Determination of the share of Sn replaced by Ge at which SnO2 (Pbcn) attains a specified density

The aim is to find the share of Sn replaced by Ge at which SnO2 (Pbcn) has a density of 6.629 g/cm³, to within 0.040 g/cm³. Calculations were performed with rigid-ion Morse using LAMMPS. The search is restricted to the computed settings, namely 0, 25, 50, 75 and 100 %.

The first run, at 0 %, gives 7.040 g/cm³. A value that is too high at the outermost setting leaves only one direction open. This was the outcome of the first run, and the search continued with 50 %, which gave 6.649 g/cm³. This is within the tolerance, and the search ends here.